**On the share of Ge replaced by Si required for a prescribed band gap of Ge3N4 (P6_3/m)**

The question addressed here is at which share of Ge replaced by Si the band gap of Ge3N4 (P6_3/m) reaches 3.39 eV, within 0.20 eV. It is answered by PBE calculations in VASP. Calculations can be carried out only at 0, 33.3, 50, 83.3 and 100 %.

At 100 %, the first calculation yields 4.25 eV. The search began at an extreme of the available settings. The value obtained there was too high, which leaves only settings on one side. Of these, 50 % is taken next and gives 3.08 eV. The target lies between the results at 50 % and 100 %, so the next run is at 83.3 %, between the two. It gives 3.93 eV. The available settings do not include one that reaches 3.39 eV within the tolerance. The results for the neighbouring settings 50 % and 83.3 % lie on either side of it, with 50 % the closer at 3.08 eV. Linear interpolation between these results gives about 62 %.

The table below lists every run from the preceding description, ordered by time of execution.

```
share replaced (%)  band gap (eV)
100                          4.25
50                           3.08
83.3                         3.93
```